## Selecting from crystals that contain gallium by minimum direct gap

Among 11 crystals that contain gallium, one with a minimum direct gap of 0.6 eV (tolerance 0.1 eV) is sought. Candidates are calculated one after the other with GLLB-SC in GPAW. Structural relaxation had been done separately, with r2SCAN, prior to the calculations reported here. The mean atomic mass of each candidate is already known and is listed in the following table.

| candidate | mean atomic mass (u) |
|---|---|
| Al2GaInN4 (Pm) | 36.82 |
| Zn2GaIn3O8 (R-3m) | 48.07 |
| GaBN2 (P3m1) | 27.14 |
| AlGa2Sb3 (P3m1) | 88.62 |
| Ga3As2P (I-4m2) | 65.00 |
| Al2GaP3 (I-4m2) | 36.10 |
| Ga2Se3 (Pnma) | 75.27 |
| GaAl3As4 (P-43m) | 56.29 |
| AlGa2P3 (P3m1) | 43.23 |
| Ga2InAs3 (Cmc2_1) | 79.84 |
| GaAlAs2 (Cm) | 61.64 |

Among crystals that contain gallium, a higher mean atomic mass has mostly gone together with a smaller minimum direct gap in earlier results. The search uses this as a guide.

The search begins with Al2GaInN4. Its calculated minimum direct gap is 3.1 eV. The result lies above the target. We therefore move to a higher mean atomic mass and calculate Ga2InAs3 (79.84 u), which yields 0.6 eV. After two runs, Ga2InAs3 gives 0.6 eV and satisfies the target of 0.6 eV.